The task is to find the thickness of a film with (110) faces at which ZnCN2 (I-42d) has a mean nearest-neighbour distance of 1.3909 Å, to within 0.0006 Å. The mean nearest-neighbour distance is calculated with PBEsol in the unnamed plane-wave code. Keep in mind that the crystal can be computed at 6.2, 9.3, 12.4 and 15.5 Å only.

Starting at 9.3 Å, we obtain 1.3963 Å. The value is above the target. With only one run, the direction is not yet known, so we try 12.4 Å as well and obtain 1.4006 Å. Since the result moved away from the target, the next setting is 6.2 Å, in the opposite direction. It gives 1.3906 Å. This meets the target of 1.3909 Å within the tolerance, and the search ends.